Using PBE+D3(BJ) in GPAW, we vary the pressure for Mo4Te2SeS5 (P3m1) until its change in volume per atom comes to −3.41 %, within 0.20 %. The set of possible settings is limited to 1, 2, 3 and 4 GPa.

Starting at 1 GPa, we get −1.79 %.
Starting from an extreme setting gave a value that is too high. That leaves settings on one side only, and the next run, with 3 GPa, gives −4.63 %.
A straight line through the two latest results hits the target at about 2.1 GPa. The closest setting is 2 GPa, with a result of −3.30 %.
That is close enough to the target of −3.41 %, and the search stops.